The question is at which strain along [100] under uniaxial stress the band gap of KHf2BiO6 (Pmm2) equals 3.270 eV, to within 0.010 eV. It is answered by PBEsol calculations carried out in GPAW 26.7.0. Runs are available only at the following settings: -1.5, 0, +1.5 and +3 %.

Run 1, at 0 %: 3.361 eV. Since the value exceeds the target and a single point gives no slope, a run at +3 % follows. Result: 3.187 eV. From a linear estimate the target lies at about +1.6 %. At +1.5 %, the nearest available setting, the value is 3.270 eV. This is within the tolerance, and the search ends.

Summary of all runs, in the order carried out:

```
strain (%)  band gap (eV)
0                   3.361
3                   3.187
1.5                 3.270
```